## Finding a target minimum direct gap among crystals of three elements

Which of 9 crystals of three elements has a minimum direct gap of 4.93 eV, within 0.10 eV? This is answered by calculating the minimum direct gap of one candidate at a time, with revPBE in GPAW. Before these calculations, all structures were relaxed with a different method, PBE.

For every candidate, the mean atomic mass is already known. It is given in the following table.

```
candidate	structure	mean atomic mass (u)
Y2Se2S	P-6m2	73.6
SrCO3	Pnma	29.5
MgHfO3	C2/m	50.2
MgSiO3	C2/c	20.1
HgPtSe2	C2/m	138.4
Cd2SO4	P2/c	45.8
PtTeS	F-43m	118.2
Lu2Se2S	P-6m2	108.0
ZnAl2O4	spinel	26.2
```

Among crystals of three elements, earlier results suggest that the minimum direct gap mostly falls as the mean atomic mass rises. The search uses this to choose the next candidate. The search starts with HgPtSe2, whose minimum direct gap turns out to be 1.19 eV. That is below the target. The next candidate therefore has a lower mean atomic mass: SrCO3, at 29.5 u, which gives 4.92 eV. With this result the search is complete. It took two runs in total.